Search across 15 films that contain tin. Target surface energy: 1.009 J/m² ± 0.040 J/m². Each candidate is run with CHGNet 0.3.0 in the chgnet package.

For each candidate, mean nearest-neighbour distance is already known from earlier calculations:

| candidate | crystal structure | film | mean nearest-neighbour distance (Å) |
|---|---|---|---|
| Ti2SnC(11-20) | P6_3/mmc | 7.9 Å | 2.2832 |
| SnPbTe2(11-20) | R-3m | 6.8 Å | 3.0890 |
| SnSe(110) | rock salt | 6.3 Å | 2.9085 |
| Fe3Sn(110) | Fm-3m | 4.2 Å | 2.4576 |
| YSn3(111) | Cu3Au type | 8.0 Å | 3.2440 |
| La2NiSnO6(010) | P2_1/c | 11.6 Å | 2.1239 |
| Ni3Sn(111) | Cu3Au type | 8.5 Å | 2.5319 |
| ZrNiSn(110) | half-Heusler | 6.4 Å | 2.6168 |
| CaMnSn(100) | P4/nmm | 11.1 Å | 2.8851 |
| Na2CoSnO4(010) | C2/m | 4.7 Å | 2.0629 |
| PtSi2SnC2(010) | Imm2 | 8.1 Å | 1.9903 |
| SnO2(110) | I4_1/amd | 7.1 Å | 2.0243 |
| SnSiO4(010) | Cmmm | 6.4 Å | 1.8489 |
| Pd3Sn(111) | Cu3Au type | 13.8 Å | 2.8056 |
| HfSnO4(100) | Cmmm | 13.5 Å | 2.0412 |

For films that contain tin, a larger mean nearest-neighbour distance has mostly gone with a lower surface energy in earlier results. That trend steers the selection.

First candidate: Pd3Sn(111). Surface energy: 0.635 J/m². Result too low. Next candidate Fe3Sn(110), mean nearest-neighbour distance 2.4576 Å, smaller than before. Result 0.657 J/m². This lies below the target. A crystal with a smaller mean nearest-neighbour distance is tried next: SnO2(110), at 2.0243 Å. The result is 1.028 J/m². Target met. This crystal ends the search after three runs.